Candidates for a given minimum direct gap from crystals of four elements

This search covers 13 crystals of four elements. The target is a minimum direct gap of 2.309 eV, within 0.080 eV. HSE06@PBE calculations in GPAW are run for one candidate at a time. The atomic positions and cell shapes were taken from a prior r2SCAN+D3(BJ) relaxation.

The following table gives the mean atomic mass of all candidates. These values were available before the search.

| candidate | mean atomic mass (u) |
|---|---|
| Al4B4PN7 (Pmm2) | 17.51 |
| BiSb5Te7Se2 (Cm) | 124.59 |
| BiSb3Te5Se (Cm) | 129.12 |
| AlGa2BP4 (Pmm2) | 37.64 |
| In4TeSe2S (P3m1) | 97.11 |
| WMoSe3S (Cm) | 91.46 |
| Sn4TeSe4S3 (P3m1) | 84.54 |
| ZrHfSn2S8 (Pm) | 63.63 |
| WMoSe2S2 (P-6m2) | 83.64 |
| GaB5P3N3 (Amm2) | 21.56 |
| Ga8Te4Se3S (P3m1) | 83.57 |
| GaInSeS (P6_3mc) | 73.89 |
| HfSn2SeS5 (Cm) | 72.80 |

For crystals of four elements, earlier results link the mean atomic mass and the minimum direct gap. Where the mean atomic mass is higher, the minimum direct gap is mostly smaller. This guides the selection. The first candidate is HfSn2SeS5. Its minimum direct gap comes out as 1.928 eV. The result falls short of the target. So we choose ZrHfSn2S8, whose mean atomic mass is lower at 63.63 u. Its result is 2.286 eV. This is the crystal that was looked for. No further candidates need to be checked.